The target is a mean nearest-neighbour distance of 2.551 Å for TiBr3 (single layer), within 0.001 Å. I varied the biaxial strain in its plane and calculated each setting with PBEsol in GPAW. I can only run it at -1.5, -0.75, 0, +0.75 and +1.5 %.

Starting at +1.5 %, I got 2.559 Å. Right now the value is too high. Since stretching a crystal usually moves its atoms apart, I moved to +0.75 %. The value there is 2.557 Å. Drawing a straight line through the last two points puts the target near -1.50 %. The nearest setting I can use is -1.5 %. It gives 2.546 Å. A straight line through the last two runs reaches the target at about -0.48 %. The nearest available setting is -0.75 %, which gives 2.550 Å. That is within the tolerance, so the search stops here.